For TiCu (P4/nmm) we are looking for the biaxial strain in the (110) plane that gives a volume per atom of 14.274 Å³, with a tolerance of 0.040 Å³. The calculations use PBE in GPAW. Keep in mind that runs are possible only at -3.6, -2.4, -1.2 and 0 %, and at no other setting.

A first run at 0 % gives 14.487 Å³. The value so far is too high. We know that stretching a crystal usually gives it more volume, so the next setting should be on the side this points to. That is −2.4 %, and it gives 14.024 Å³. Putting a straight line through the last two results puts the target at roughly −1.1 %. The closest setting is −1.2 %, and there we get 14.258 Å³. That falls within the tolerance, so we are done.

Laid out in order, the runs look like this.

```json
[
  {"strain (%)": 0, "volume per atom (Å³)": 14.487},
  {"strain (%)": -2.4, "volume per atom (Å³)": 14.024},
  {"strain (%)": -1.2, "volume per atom (Å³)": 14.258}
]
```